## Finding a crystal of a chosen minimum direct gap among crystals that contain antimony

Among 10 crystals that contain antimony, one with a minimum direct gap of 3.0 eV, within 0.1 eV, is to be found. Candidates are calculated one at a time with PBE in GPAW 26.7.0. Earlier calculations give the following values of mean nearest-neighbour distance for the candidates.

```
candidate,structure,mean nearest-neighbour distance (Å)
Al3In2Sb5,R3m,2.7204
TaRuSb,half-Heusler,2.6766
TaSbO4,Cmmm,2.0472
K2AgSb,Cmcm,3.1584
Rb3SbSe4,I-42m,2.8601
BiSbTe3,C2,2.9292
K3Au3Sb2,R-3m,3.0686
CdSbS2Cl,Pnma,2.5713
Zn4B3SbO10,Cm,1.5816
Na2LiSbI6,P4/m,3.0897
```

The choice was guided by earlier results for crystals that contain antimony: where the mean nearest-neighbour distance is larger, the minimum direct gap is mostly smaller. The first candidate is Na2LiSbI6, with a minimum direct gap of 0.2 eV. Below target, so the next candidate has a smaller mean nearest-neighbour distance: Zn4B3SbO10 at 1.5816 Å, giving 3.0 eV. This crystal meets the target. The search was completed in two runs.